Among 13 crystals that contain chlorine, I want one whose effective electron mass is 0.60 mₑ, within 0.01 mₑ. I run r2SCAN in GPAW, one candidate after another.

Earlier calculations give the band gap of each candidate:

\begin{tabular}{lr}
\hline
candidate & band gap (eV) \\
\hline
K2NaAsCl6 (Fm-3m) & 3.38 \\
K3PCl6 (Fm-3m) & 3.24 \\
CsTl3Sn2Cl12 (P-4m2) & 3.01 \\
KPbCl3 (cubic perovskite) & 2.38 \\
K2AgBiCl6 (Fm-3m) & 2.10 \\
Ca6Sb3Br2Cl (P31m) & 1.86 \\
Ba2Cl2O (Cmmm) & 3.40 \\
Rb2YAgCl6 (Fm-3m) & 4.27 \\
RbKSr2Cl6 (Cmmm) & 5.51 \\
Li2PtCl6 (Fm-3m) & 1.88 \\
CsAg2Cl3 (Cmcm) & 2.81 \\
Sr2Cl2O (Cmmm) & 3.91 \\
CsGeBrCl2 (Cm) & 1.60 \\
\hline
\end{tabular}

I rely on a trend seen in earlier results for crystals that contain chlorine: a larger band gap usually means a larger effective electron mass.

I start with Li2PtCl6. Its effective electron mass comes out at 0.56 mₑ.

That is below the target. Next is K2AgBiCl6, with a larger band gap of 2.10 eV. Result: 0.38 mₑ.

K2AgBiCl6 went the wrong way, contrary to the rule of thumb. The band gap does not decide everything. The search goes on. Falling short of the target, I turned to a crystal with a larger band gap, Sr2Cl2O at 3.91 eV. It gives 0.61 mₑ.

Sr2Cl2O reaches 0.61 mₑ, close enough to 0.60 mₑ, after three runs.